The question addressed is which of 9 crystals of two elements reaches a minimum direct gap of 4.40 eV, within 0.20 eV. The minimum direct gap is obtained candidate by candidate from WC calculations in GPAW 26.7.0. The geometries were taken from an earlier relaxation with PBEsol.

For all candidates, the mean atomic mass is available in advance, as shown below.

| candidate | structure | mean atomic mass (u) |
|---|---|---|
| Si7Ge9 | Pm | 53 |
| LuCl3 | P6_3/m | 70 |
| Si2Ge | I-4m2 | 43 |
| NaN3 | R-3m | 16 |
| GeO2 | I4_1/amd | 35 |
| BeO | wurtzite | 13 |
| SiGe | zinc blende | 50 |
| AlAs | wurtzite | 51 |
| ZnTe | P6_3mc | 96 |

In earlier results for crystals of two elements, the crystals with a higher mean atomic mass mostly have a smaller minimum direct gap. The search makes use of this.

Starting with GeO2, one obtains a minimum direct gap of 2.64 eV. The value is below the target. A lower mean atomic mass is therefore sought, and NaN3 (16 u) is calculated next, giving 4.44 eV. This result matches the target within the tolerance, so the crystal is the one being looked for. The search required two runs.